Reaching a target electron affinity in CdS (wurtzite) by adjusting the thickness of a film with (11-20) faces

The target is an electron affinity of 4.25 eV for CdS (wurtzite), with a tolerance of 0.02 eV. Runs with PBE in PySCF are made at different values of the thickness of a film with (11-20) faces until it is met. The atomic positions and cell shapes had been optimised with PBEsol in advance. No settings other than 6.2, 8.3, 10.3 and 12.4 Å can be run.

The initial run is made at 10.3 Å and gives 4.15 eV.

The value so far falls short of the target. To find the direction, a second run is made at 12.4 Å, which gives 4.26 eV.

This result is within the tolerance. No further run is needed.